Which of these 12 crystals of space group R-3 that contain tellurium has a lattice parameter a of 6.9135 Å, within 0.0200 Å? To answer that, the candidates were calculated one at a time with rev-vdW-DF2 in VASP 6.6.1.

What we did know from the start is the mean atomic mass of each crystal:

<table>
<tr><th>candidate</th><th>mean atomic mass (u)</th></tr>
<tr><td>GeSbTe3</td><td>115.4</td></tr>
<tr><td>MoSn2Te6</td><td>122.1</td></tr>
<tr><td>CdPTe3</td><td>105.2</td></tr>
<tr><td>MnPTe3</td><td>93.7</td></tr>
<tr><td>CrSnTe3</td><td>110.7</td></tr>
<tr><td>GePTe3</td><td>97.3</td></tr>
<tr><td>ZnPTe3</td><td>95.8</td></tr>
<tr><td>NiPTe3</td><td>94.5</td></tr>
<tr><td>GeBiTe3</td><td>132.9</td></tr>
<tr><td>SiSbTe3</td><td>106.5</td></tr>
<tr><td>CrGeTe3</td><td>101.5</td></tr>
<tr><td>CrSiTe3</td><td>92.6</td></tr>
</table>

For crystals of space group R-3 that contain tellurium, earlier results suggest a trend: the mean atomic mass and the lattice parameter a tend to rise together, so those with a higher mean atomic mass mostly have a larger lattice parameter a. This guides which one to pick.

I started with GePTe3, which gives 6.9646 Å. This is more than the target, which points toward a lower mean atomic mass. NiPTe3, with 94.5 u, gives 6.9051 Å. This crystal is the answer, since its result is within the tolerance of the target.